## Determination of the biaxial strain in the (001) plane at which Fe2BSb (P2_1) attains a specified density

The biaxial strain in the (001) plane at which the density of Fe2BSb (P2_1) reaches 7.157 g/cm³, within 0.007 g/cm³, is sought. It is determined by calculations with MACE-MPA-0 in MACE 0.3.16. No settings other than 0, +0.75, +1.5 and +2.25 % are available for runs.

The initial run is carried out at +1.5 % and gives 7.200 g/cm³.

The current value being too high, the next setting is taken on the side indicated by the fact that stretching a crystal usually lowers its density. At +2.25 %, 7.156 g/cm³ is found. With this result inside the tolerance, the search is complete after two runs.